## The biaxial strain in the (0001) plane at which HfZn2GeO6 (R3) reaches the wanted volume per atom

The aim was a volume per atom of 10.878 Å³ for HfZn2GeO6 (R3), within 0.020 Å³, by adjusting the biaxial strain in the (0001) plane. All runs were PET-OMat-S+D3(BJ) calculations in UPET 0.3.1. The calculations can only be run at -0.8, 0, +0.8 and +1.6 %.

I started at 0 %, which gave 10.842 Å³. Because stretching a crystal usually gives it more volume, a value that is too low tells you which side of the range to search. I therefore went to +0.8 % and got 10.939 Å³. None of the available settings gets within the tolerance. The target of 10.878 Å³ sits between the results for 0 % and +0.8 %, adjacent settings, and the better of them is 0 % with 10.842 Å³. A linear interpolation suggests the target would be reached at about +0.30 %.